We look for the biaxial strain in the (010) plane that gives CrI2 (P2_1) a band gap of 2.386 eV, within 0.008 eV. Each run is an HSE06 calculation in VASP 6.6.1. The atom positions and cell shapes come from an earlier relaxation with r2SCAN+D3(BJ). Runs were possible at a fixed set of settings only. These were 0, +1.5, +3 and +4.5 %.

At +3 %, the calculation gives 2.362 eV.

The result is below the target. We need a second point to learn the direction. At +4.5 %, we get 2.400 eV.

Between +3 % and +4.5 % there are no other settings to try. Their results fall on either side of 2.386 eV, but neither is close enough. The nearer one is +4.5 %, which gives 2.400 eV. A straight line between the two results crosses the target at about +3.9 %.